### Screening crystals that contain gallium for a given shear modulus

Which of 13 crystals that contain gallium has a shear modulus of 88.54 GPa, within 3.00 GPa? The shear modulus is calculated with PET-OMat-S in UPET, one candidate at a time. Previous calculations provide the following mean nearest-neighbour distance for the candidates.

```
candidate,structure,mean nearest-neighbour distance (Å)
AlGaBi2,I-42d,2.7990
GaN,wurtzite,1.9672
Ga2Pt,antifluorite,2.6069
GaCdCuS3,Cm,2.3438
AlGaInN3,P4mm,2.0144
AlGa10InSb8As4,P1,2.5873
Ca2Ga3Ag3,Pm,2.8713
Ga2InSb3,Imm2,2.7189
Ga4Ni3,C2/m,2.4320
ZrTaNbGa9,Cm,2.7104
ScGa5N6,Cm,1.9749
Ga3InHg2Se8,C2,2.5051
GaCuSeS,Cc,2.3402
```

The choice of the next candidate follows a trend from earlier results for crystals that contain gallium: where the mean nearest-neighbour distance is larger, the shear modulus is mostly lower. Run 1: Ca2Ga3Ag3, with a shear modulus of 20.56 GPa. Since the value is below the target, the search moves to a smaller mean nearest-neighbour distance. GaCdCuS3, at 2.3438 Å, yields 26.20 GPa. The result falls short of the target. Next comes ScGa5N6, whose mean nearest-neighbour distance is smaller at 1.9749 Å. Result: 86.66 GPa. This crystal is the one sought, and the search stops after three runs.